For CdGeP2 (I-42d), the biaxial strain in the (001) plane giving a strain normal to the plane of 1.0 %, within 0.1 %, was sought. The runs used PBEsol in the unnamed code. Runs were available for -1, -0.5, +0.5 and +1 %, and only for these.

The search began at -1 %, which gave 1.2 %.

It is known that a crystal that is stretched in a plane usually gets thinner across it. With the value too high, +0.5 % was chosen next and gave -0.6 %.

At -0.5 %, between -1 % and +0.5 %, where the target had been bracketed, the result was 0.6 %.

The search ended without a setting within the tolerance. Settings -1 % and -0.5 %, which were neighbours, gave results on either side of 1.0 %. -1 % came closest with 1.2 %. Linear interpolation between them placed the target at about -0.83 %.